Which of 10 crystals that contain lutetium has a basal-plane thermal expansion coefficient at 300 K of 15.46 ×10⁻⁶/K, within 0.50 ×10⁻⁶/K? The basal-plane thermal expansion coefficient at 300 K was calculated for one candidate at a time with PET-OMAD-S in UPET. Values of the bulk modulus from earlier calculations are available for all candidates and are shown in the table.

| candidate | structure | bulk modulus (GPa) |
|---|---|---|
| LuAu2 | I4/mmm | 109.45 |
| LuTlTe2 | R-3m | 33.63 |
| LuScP2O8 | I-4m2 | 155.34 |
| LuCuS2 | P3m1 | 78.19 |
| LuYP2O8 | I-4m2 | 136.67 |
| LuTlSe2 | R-3m | 40.62 |
| LuAg2 | I4/mmm | 89.29 |
| RbLuS2 | R-3m | 41.99 |
| RbLuSe2 | R-3m | 37.36 |
| LuTlS2 | R-3m | 50.02 |

In earlier results for crystals that contain lutetium, crystals with a higher bulk modulus have mostly shown a smaller basal-plane thermal expansion coefficient at 300 K. This observation is used to choose among the candidates.

The search begins with LuAg2, which gives 11.79 ×10⁻⁶/K. The value lies below the target. LuTlS2, whose bulk modulus is lower at 50.02 GPa, is therefore calculated next and gives 6.36 ×10⁻⁶/K. Contrary to the rule of thumb, the result for LuTlS2 moved away from the target, so the bulk modulus is evidently not the only factor. The search continues. The next candidate is LuTlTe2, selected for its lower bulk modulus of 33.63 GPa, since the previous value was too low. Its result is 16.22 ×10⁻⁶/K. The last two results define a straight line. It reaches the target at a bulk modulus of about 34.89 GPa. Among those left, RbLuSe2 is closest, at 37.36 GPa, and gives 15.51 ×10⁻⁶/K. This crystal meets the target within the tolerance and is the one sought.